# Worked exercise: searching crystals of two elements for a given band gap

Problem: among 15 crystals of two elements, find one with a band gap within 0.2 eV of 5.0 eV. Method: HSE06, in VASP, calculating one candidate after another. A relaxation with PBEsol preceded these calculations and provided the crystal structures. To guide the search, we use the mean atomic mass of each candidate, which is already available:

| candidate | structure | mean atomic mass (u) |
|---|---|---|
| FeTe | zinc blende | 92 |
| YN | rock salt | 51 |
| GaP | wurtzite | 50 |
| ZrO2 | I4_1/amd | 41 |
| TlBr | rock salt | 142 |
| SiSn | I2_12_12_1 | 73 |
| SnF2 | P4_12_12 | 52 |
| CaTe | rock salt | 84 |
| NaSb | NiAs type | 72 |
| FeCu | P4/mmm | 60 |
| TiO2 | P3_221 | 27 |
| Si3Sn | Pm | 51 |
| GdS | rock salt | 95 |
| Sc2O3 | R3m | 28 |
| WS3 | P-42_1m | 70 |

Earlier calculations on crystals of two elements show that the band gap mostly decreases as the mean atomic mass increases. This rule, which we apply only to crystals of two elements, guides the choice.

1. Starting with NaSb, we find a band gap of 0.0 eV.
2. Too low. We therefore choose TiO2, whose mean atomic mass is lower (27 u), and find 5.1 eV.

The result fits the target of 5.0 eV, so this is the crystal we wanted. In all, the search took two runs.